PBEsol calculations in VASP 6.6.1 locate the share of Se replaced by S that gives CrGe2Se3 (Immm) a formation energy of -0.2073 eV/atom, within 0.0030 eV/atom. We can run calculations only at 0, 33.3, 66.7 and 100 %.

Starting at 66.7 %, the result is -0.2535 eV/atom. Too low. Since one point does not fix the direction, a second run at 100 % follows and yields -0.2892 eV/atom. The straight line through the two latest runs hits the target at about 24 %. We take 33.3 %, the nearest setting, and obtain -0.2161 eV/atom. We need to go further in the same direction and run 0 %, which returns -0.2016 eV/atom. This search ends without a qualifying setting. The neighbouring settings 0 % and 33.3 % bracket the target of -0.2073 eV/atom, and neither falls within the tolerance. The closest result belongs to 0 %, at -0.2016 eV/atom. Linear interpolation between the two results gives about 13 % for the target.